Target: a density of 8.937 g/cm³ for NiCu (P3m1), within 0.020 g/cm³. The pressure is varied. Runs use MEAM in LAMMPS. Runs are available only at 0, 2, 4 and 8 GPa.

At 2 GPa, the first run gives 9.053 g/cm³. So far the value is too high. The search moves to 0 GPa because pressure raises the density. Result: 8.945 g/cm³. This meets the target of 8.937 g/cm³. No further runs.